Using Quantum ESPRESSO with PBE, we locate the biaxial strain in the (001) plane at which MgAg3 (Cu3Au type) reaches a volume per atom of 17.98 Å³ to within 0.01 Å³. The available settings are limited to -2.4, -1.6, -0.8 and 0 %.

The first run, at -2.4 %, gives 17.77 Å³.
So far the result is too low. From physics, stretching a crystal usually gives it more volume. This points to -0.8 %, and the run gives 17.90 Å³.
From a straight line through the two most recent runs, the target lies at roughly +0.18 %. At 0 %, the closest available setting, we find 17.98 Å³.
This lies within the tolerance of the target, and the search ends here.